Selecting the biaxial strain in the (001) plane for a given volume per atom in Bi2SeO2 (I4/mmm)

Calculations with PET-OMAD-S in UPET are used to find the biaxial strain in the (001) plane at which the volume per atom of Bi2SeO2 (I4/mmm) matches 18.46 Å³, with a tolerance of 0.03 Å³. Runs were possible at 0, +0.75, +1.5 and +2.25 % only, and the discussion below is confined to these settings.

At 0 %, the initial calculation yields a value of 18.19 Å³.

At +0.75 %, the calculation gives 18.45 Å³. This setting was selected because the preceding value was too low and because stretching a crystal usually gives it more volume. This is sufficiently close to the target value of 18.46 Å³, and the search ends here.